We searched 12 germanium-doped crystals that contain nitrogen for one with a substitution energy of 2.148 eV, to within 0.100 eV. Candidates were calculated one after the other with PET-OMAD-S in UPET.

Below, the candidates are listed together with their change in volume per atom from earlier calculations.

```
candidate	crystal structure	defect	change in volume (%)
In8As5N3	I-4m2	Ge-doped, cell of 32 atoms	-0.1
AlIn3N4	Pm	Ge-doped, cell of 32 atoms	0.4
Sc2Al2InN5	R3m	Ge-doped, cell of 40 atoms	-1.2
NbN	WC type	Ge-doped, cell of 36 atoms	0.4
Al2PN	R3m	Ge-doped, cell of 28 atoms	0.2
Sc3InN4	R-3m	Ge-doped, cell of 32 atoms	-1.9
AlGa3In2N6	Cm	Ge-doped, cell of 36 atoms	-1.9
Si2CN4	Aea2	Ge-doped, cell of 28 atoms	-0.2
GaAlN2	P3m1	Ge-doped, cell of 36 atoms	-0.2
Al5GaP3N3	Cm	Ge-doped, cell of 36 atoms	0.8
Zr2InN	P6_3/mmc	Ge-doped, cell of 32 atoms	-1.2
Ti2GaN	P6_3/mmc	Ge-doped, cell of 32 atoms	-0.3
```

Among germanium-doped crystals that contain nitrogen, a larger change in volume per atom mostly goes with a higher substitution energy, according to earlier results. This guides which candidate to try next. A first calculation for Ge-doped Sc2Al2InN5 gives 0.075 eV. This is too low, so the next candidate should have a larger change in volume per atom. We chose Ge-doped Al2PN, with a change in volume per atom of 0.2 %, which gives 1.869 eV. This is below the target, so we turned to Ge-doped AlIn3N4, whose change in volume per atom of 0.4 % is larger. Its result is 2.162 eV. The search is complete: this is the crystal being looked for.